A target maximum zone-centre phonon frequency without LO shift among crystals of three elements

The task is to find, among 12 crystals of three elements, a crystal with a maximum zone-centre phonon frequency without LO shift of 643.52 cm⁻¹, to within 20.00 cm⁻¹, calculating one candidate at a time with LDA in VASP. To start with, this is the bulk modulus of each candidate from earlier calculations:

```
candidate     structure  bulk modulus (GPa)
CaZrO3             P3m1               158.1
ScAlO3              R3c               203.3
Li2AgPd         Heusler                79.2
Zn3Te2Se          I-4m2                60.1
Si2Ge3Sn          I-4m2                73.3
WMo2Si6            C222               231.0
AlGa2As3           P3m1                75.0
AlCuAg     half-Heusler               110.4
Sc5GaN6           P-62m               184.3
LiMgN      half-Heusler               113.2
SrAgAs         P6_3/mmc                62.5
ScInN2             C2/m               208.9
```

Among earlier results for crystals of three elements, those with a higher bulk modulus mostly have a higher maximum zone-centre phonon frequency without LO shift, so that is what guides the choice here.

1. The first calculation is for AlGa2As3, and the result is 369.67 cm⁻¹.
2. Since that is too low, Sc5GaN6, with a higher bulk modulus of 184.3 GPa, is next. Result: 657.54 cm⁻¹.

That matches the target of 643.52 cm⁻¹, so this is the crystal the search was after.